The 11 crystals of three elements considered here are calculated one at a time with PET-OMat-S+D3(BJ) in UPET, until one gives a density of 2.4 g/cm³ within 0.2 g/cm³.

Each candidate's mean atomic mass, known beforehand, is given in the table below.

| candidate | structure | mean atomic mass (u) |
|---|---|---|
| SrZrO3 | Imma | 45 |
| Ga3AsP2 | P3m1 | 58 |
| ZnAl2O4 | spinel | 26 |
| MgCd2Se3 | P6_3mc | 81 |
| Mo2Se3S | P-3m1 | 77 |
| In2GeTe | I-42d | 107 |
| NaCO2 | P2_1/c | 17 |
| W3MoSe8 | Pmm2 | 107 |
| LuNiSb | half-Heusler | 118 |
| CdSnO2 | P4mm | 66 |
| NaAlTe2 | I4/mcm | 76 |

For crystals of three elements, earlier calculations indicate that the density is mostly higher where the mean atomic mass is higher. The selection of candidates follows this trend. The first candidate is Mo2Se3S, with a density of 6.7 g/cm³. The value lies above the target, so NaCO2, whose mean atomic mass of 17 u is lower, is calculated next, giving 2.4 g/cm³. With the target of 2.4 g/cm³ met within the tolerance, the search ends here, after two runs, with this crystal.